**Finding the share of Si replaced by Al that gives Co3Ni2Si10 (C2/m) a chosen lattice parameter a**

For Co3Ni2Si10 (C2/m) we are looking for the share of Si replaced by Al that gives a lattice parameter a of 12.695 Å, with a tolerance of 0.001 Å. The calculations use MACE-MPA-0 in MACE. The settings we can run are 0, 3.33, 5 and 10 %, and those are the only ones available to us.

First we try 0 %. The result is 12.668 Å. Starting at the edge of the available settings gave a value below what we want. Nothing lies past that edge, so the search can only continue inward, with 5 %. That run gives 12.678 Å. We keep going in the same direction, to 10 %, since the last step didn't reach the target. The result is 12.695 Å. That is within the tolerance of the target, so the search ends here.